The task: find the strain along [0001] under uniaxial stress at which AlGaIn2O6 (R3) has an effective hole mass of 1.64 mₑ, to within 0.01 mₑ. We compute with revPBE in VASP 6.6.1. We take the crystal structures from an earlier relaxation with PBEsol. The set of possible settings consists of -1, 0, +1 and +2 % and nothing in between.

The first run, at 0 %, gives 1.73 mₑ. This exceeds the target, and one point cannot tell the direction. A second run at +1 % gives 1.68 mₑ. The linear estimate from the last two runs points to about +1.8 %. We run at +2 %, the closest available setting, and obtain 1.64 mₑ. We accept this result, since it falls within the tolerance around the target 1.64 mₑ. The search ends after three runs.